The minimum direct gap of crystals that contain tin and the selection of a candidate

The question here is which of 9 crystals that contain tin has a minimum direct gap of 1.88 eV, within 0.10 eV. The minimum direct gap is calculated for one candidate at a time with G0W0@PBE in VASP. All calculations start from structures relaxed earlier with PBEsol.

The following table gives the known mean atomic mass of every candidate.

```
candidate         mean atomic mass (u)
Si2GeSnO8 (Cmm2)                  31.3
SnSiO4 (F-43m)                    35.1
MgScGaSnN4 (Pm)                   39.2
Zr2AuRhSn2 (R3m)                 120.0
BaSn2PbO6 (Amm2)                  67.8
OsSnS (Pmn2_1)                   113.7
GeSnO4 (P2_1/c)                   42.6
Zn2GeSnO6 (R3)                    41.8
ZrSnO4 (Pc)                       45.7
```

As earlier results for crystals that contain tin show, those with a higher mean atomic mass tend to have a smaller minimum direct gap, which serves as a guide in choosing candidates. Starting with Si2GeSnO8, the calculation gives 4.70 eV. Since the value is too high, a crystal with a higher mean atomic mass is chosen next. This is OsSnS, with 113.7 u, and it gives 1.28 eV. The result is too low, so the next candidate should have a lower mean atomic mass: BaSn2PbO6, at 67.8 u, which gives 3.09 eV. Taken together, the three runs narrow the expected mean atomic mass of the wanted crystal to the range between 67.8 u and 113.7 u, with 1.88 eV as the aim. None of the candidates not yet tried lies in that range, so the search stops here. The closest value obtained was 1.28 eV, for OsSnS.